Finding the biaxial strain in the (001) plane that gives Si7Sn (Pm) the strain normal to the plane we want

Suppose we want the strain normal to the plane of Si7Sn (Pm) to be −0.29 %, give or take 0.05 %. What biaxial strain in the (001) plane is needed? Calculations with PET-OMat-S, using UPET, will tell us. Each calculation has to use one of the settings listed here: -1, -0.5, +0.5 and +1 %.

Starting at −0.5 %, we obtain 0.27 %. With the value currently too high, we can use the fact that a crystal that is stretched in a plane usually gets thinner across it. This points us to +1 %, which gives −0.50 %.

If we draw a straight line through the last two results, it meets the target at roughly +0.59 %. We therefore run at +0.5 %, the closest available setting, and get −0.26 %. This is near enough to −0.29 %, so we stop after three runs.